We want to find the pressure at which the volume per atom of TiCo (CsCl type) comes to 11.94 Å³, to within 0.04 Å³, and use PBEsol calculations in VASP for this purpose. Runs exist for 0, 4, 8 and 12 GPa and for no other settings, so the question has to be answered on this grid.

We start at 8 GPa and obtain 12.16 Å³. As pressure lowers the volume per atom, and the present value is too high, the search moves towards 12 GPa. With this setting we obtain 11.94 Å³. Since this lies within the tolerance, no further runs are needed. In total the search took two runs.